We want to find the biaxial strain in its plane at which the mean nearest-neighbour distance of GaInSe2 (single layer) reaches 2.620 Å, within 0.002 Å. To answer this, we run PET-OMat-S calculations in UPET. Only the following settings can be computed: 0, +1.2, +2.4 and +4.8 %.

Our starting point is 0 %. There the result is 2.597 Å.

We know that stretching a crystal usually moves its atoms apart. With the current value too low, this points to +1.2 % as the next setting, and the run there gives 2.610 Å.

A linear estimate from the last two runs points to about +2.1 %. The nearest setting we can use is +2.4 %, and it gives 2.621 Å.

With this, the target of 2.620 Å is met within the tolerance, and we stop.